To find the biaxial strain in the (010) plane at which ZrSnO4 (Cmmm) had a maximum zone-centre phonon frequency without LO shift of 757 cm⁻¹, within 4 cm⁻¹, a series of PBEsol calculations was run in Quantum ESPRESSO. The calculations were restricted to the settings -3, -2, -1 and 0 %, and no other values were accessible.

At -1 %, the first run gave 767 cm⁻¹. Too high a value had been obtained, and with only one run the direction was unclear. At -3 %, the second run gave 820 cm⁻¹. The change had been in the wrong direction, so 0 %, on the opposite side, was tried next and gave 746 cm⁻¹. No setting met the tolerance. The neighbouring settings -1 % and 0 % bracketed the target of 757 cm⁻¹, and the nearer result came from -1 %, at 767 cm⁻¹. Linear interpolation between them placed the target at about -0.5 %.